This search runs through 14 films that contain nitrogen one at a time, calculating the ionisation energy with PBE in GPAW 26.7.0, until one gives 6.482 eV within 0.200 eV. The structures used here come from a prior relaxation with PBEsol. Earlier calculations give the band gap of each candidate:

```
candidate        crystal structure                    film  band gap (eV)
AlGa2P2N(100)                 Imm2                   5.4 Å          0.202
AlB3PN3(010)                    Cm                   7.0 Å          0.886
Li4NF(001)                  I4_1/a                   9.8 Å          0.950
Y2ScAlN4(11-20)                  –  8 Å, Al at the surface          1.462
InN(10-10)                wurtzite                   9.2 Å          0.333
NbNO(100)                   I4_1md                   3.9 Å          1.878
ScAlIn2N4(010)                   –  9 Å, Al at the surface          0.807
ScInN2(10-10)                 R-3m                   3.8 Å          0.445
TaNO(100)                     C2/m                  12.4 Å          2.251
AlGaAsN(11-20)                 R3m                   3.5 Å          2.223
Al3InN4(11-20)                P3m1                   8.0 Å          1.426
Li3N(10-10)                 P6/mmm                  15.6 Å          0.905
GaIn2N3(11-20)                P3m1                   5.1 Å          0.596
Ga2PN(11-20)                  P3m1                   7.0 Å          1.159
```

The choice of the next candidate follows a trend from earlier results for films that contain nitrogen: where the band gap is larger, the ionisation energy is mostly higher as well. First, Li4NF(001) is calculated. Result: 2.436 eV. Since the value is below the target, the search moves to a larger band gap. TaNO(100), at 2.251 eV, yields 6.864 eV. Linear estimate from the last two results: a band gap of about 2.139 eV. The closest remaining candidate is AlGaAsN(11-20), at 2.223 eV. Result: 5.325 eV. Total: three runs. Expected band gap of the wanted crystal, from the data and the guiding rule: 2.223 eV to 2.251 eV. No untried candidate lies within these bounds, so the search closes here. The closest result was that of TaNO(100), with 6.864 eV.